We seek, among 13 crystals that contain silicon, a crystal whose density is 10.259 g/cm³, to within 0.200 g/cm³. Candidates are calculated one after another with r2SCAN+rVV10 in the unnamed plane-wave code.

The mean atomic mass of every candidate is already known. The table lists it.

| candidate | mean atomic mass (u) |
|---|---|
| Ti4SiGe3 (Cm) | 54.68 |
| Si3PbC4 (P3m1) | 42.44 |
| Mo2Si3C5 (Imm2) | 33.62 |
| NbSi2C3 (P3m1) | 30.85 |
| TaSi2C3 (P3m1) | 45.53 |
| Ni5Pt2IrSi8 (Pm) | 68.78 |
| SiPbC2 (P3m1) | 64.83 |
| ZrSi3Ge2C2 (P3m1) | 43.10 |
| Ir3RuSi8 (C2/m) | 75.20 |
| SnGeSiC (R3m) | 57.86 |
| Hf6CoNi3Si6 (Cm) | 92.15 |
| Ni2Pt2SiGe (Cm) | 101.38 |
| NiSi (P2_13) | 43.39 |

Earlier work on crystals that contain silicon shows a common tendency. Those with the higher mean atomic mass mostly also have the higher density. The next candidate is chosen with this in mind.

We begin with TaSi2C3, which gives 6.907 g/cm³.

The next candidate, Ir3RuSi8, has a higher mean atomic mass of 75.20 u, since the last result was too low. It gives 8.283 g/cm³.

The value lies below the target. A higher mean atomic mass is called for, and Hf6CoNi3Si6, at 92.15 u, gives 10.254 g/cm³.

The result falls within the tolerance around the target. This crystal is therefore the one looked for, found after three runs.